The task: find the share of Co replaced by Pt that gives Co (fcc) a density of states near the Fermi level of 1.155 states/eV per atom, within 0.008 states/eV per atom. We calculate with WC in FLEUR. All structures are first relaxed with r2SCAN. Only then do we compute the values. Only a fixed set of settings is available: 0, 12.5, 50, 87.5 and 100 %.

Run one uses 100 % and yields 1.560 states/eV per atom. The first run used a setting at one end of the range and gave a value that is too high. Only settings on one side remain. The next run therefore uses 87.5 %, which gives 1.408 states/eV per atom.

We draw a straight line through the last two results. It hits the target near 67 %. We run at 50 %, the closest setting, and get 1.188 states/eV per atom. The direction is right, the step too short. At 0 % the result is 1.157 states/eV per atom. This is close enough. We end the search here.